**Locating a target Debye temperature among crystals of space group P3m1**

Among 13 crystals of space group P3m1, the one with a Debye temperature of 225.12 K, within 10.00 K, was sought. The Debye temperature was calculated for one candidate at a time at the PBEsol level with VASP. The mean nearest-neighbour distance of each candidate, as known from earlier calculations, is listed in the following table.

```
candidate,mean nearest-neighbour distance (Å)
Mg2HgSeS2,2.49
CsKGeF6,2.06
TaNbN,2.15
ZnCdHgSe3,2.55
CsTiTlH6,1.97
Si3Ge,2.37
InBPN,1.82
AlInP2,2.41
InAgSn,2.86
Al3CoNiRu,2.47
ZnBeCdTe3,2.56
HgCdTe2,2.82
Mg3ZnSiGeO8,1.81
```

For crystals of space group P3m1, earlier results indicate that the Debye temperature is mostly lower when the mean nearest-neighbour distance is larger. This relation was applied in selecting the candidates.

1. The calculation for AlInP2, chosen as the first candidate, yielded 369.80 K.
2. Since the value exceeded the target, HgCdTe2, with a larger mean nearest-neighbour distance of 2.82 Å, was calculated next, yielding 143.95 K.
3. A straight line through the last two results put the target at a mean nearest-neighbour distance of about 2.67 Å. Of the candidates left, ZnBeCdTe3 came nearest, at 2.56 Å, and gave 216.18 K.

This crystal matches the target of 225.12 K within the tolerance and was accordingly taken as the result of the search.